### Dependence of the in-plane stress of SiGe4SnN8 (R3m) on the biaxial strain in the (0001) plane

This section determines the biaxial strain in the (0001) plane that brings the in-plane stress of SiGe4SnN8 (R3m) to 4.4 GPa, to within 0.5 GPa, using PBEsol as implemented in the unnamed code. Calculations are available only at the settings -1, -0.5, +0.5 and +1 %.

At +0.5 %, the first calculation yields 2.8 GPa. At this stage the value was too low. It is known that more stretching needs more tensile stress. The search therefore turned to +1 %, and the result was 5.4 GPa. Between the neighbouring settings +0.5 % and +1 %, the result passes the target of 4.4 GPa, but neither setting gives a value within the tolerance. The closest result, 5.4 GPa, belongs to +1 %. A linear estimate between the two puts the target at about +0.81 %.